Which biaxial strain in the (001) plane brings the minimum direct gap of Ge2BiSbTe5 (Cm) to a set value?

The task is to find the biaxial strain in the (001) plane at which Ge2BiSbTe5 (Cm) has a minimum direct gap of 0.387 eV, within 0.005 eV. Calculations with r2SCAN in VASP provide the answer. For this task, you pick your runs from -2.25, -1.5, -0.75 and 0 % and from nothing else.

At 0 %, the first calculation yields 0.289 eV. The first value is too low, and the setting behind it already lies at the edge of the range. The remaining candidates all lie on one side, and -1.5 % comes next. It yields 0.354 eV.

The last two runs, joined by a straight line, suggest about -2.26 %. The closest available choice is -2.25 %, and it yields 0.390 eV. With this result the search is complete.